Which of the crystals that contain aluminium has the wanted minimum direct gap

8 crystals that contain aluminium. Looking for a minimum direct gap of 1.09 eV (within 0.04 eV). One calculation per candidate, PBE+SOC in SIESTA. Geometry came from an earlier relaxation with PBEsol, not with the method used here. Known mean atomic mass for each candidate:

```json
[
  {"candidate": "AlGaSbAs", "structure": "R3m", "mean atomic mass (u)": 73},
  {"candidate": "YScAlN3", "structure": "Imm2", "mean atomic mass (u)": 34},
  {"candidate": "AlTlO2", "structure": "Fd-3m", "mean atomic mass (u)": 66},
  {"candidate": "KAlO2", "structure": "Fd-3m", "mean atomic mass (u)": 25},
  {"candidate": "Al2GaIn2N5", "structure": "R3m", "mean atomic mass (u)": 42},
  {"candidate": "AlBSbAs", "structure": "R3m", "mean atomic mass (u)": 59},
  {"candidate": "AlBPN", "structure": "R3m", "mean atomic mass (u)": 21},
  {"candidate": "AlGa2As2P", "structure": "P3m1", "mean atomic mass (u)": 58}
]
```

Earlier results on crystals that contain aluminium: as the mean atomic mass rises, the minimum direct gap mostly falls. A higher mean atomic mass usually means a smaller minimum direct gap. This guides which candidate to try.

Began with AlBPN, which gives 1.75 eV. Over target, so higher mean atomic mass next. Candidate YScAlN3, mean atomic mass 34 u. Result: 1.07 eV. So this crystal meets the target of 1.09 eV. Search finished after two runs.